The aim is to find the biaxial strain in the (0001) plane that brings the in-plane stress of Sc3GaO6 (R3) to -3.901 GPa, to within 0.700 GPa. Calculations use PET-OMAD-S in UPET 0.3.1. The available settings are -2, -1, +1 and +2 %, and runs are limited to these.

At -2 %, the first result is -7.412 GPa. Next comes +1 %, chosen because more stretching needs more tensile stress and the value so far is too low. This run gives 3.736 GPa. From a straight line through the two latest results, the target should lie near -1.1 %. The closest setting, -1 %, gives -3.692 GPa. Target reached: -1 % gives -3.692 GPa, using three runs in total.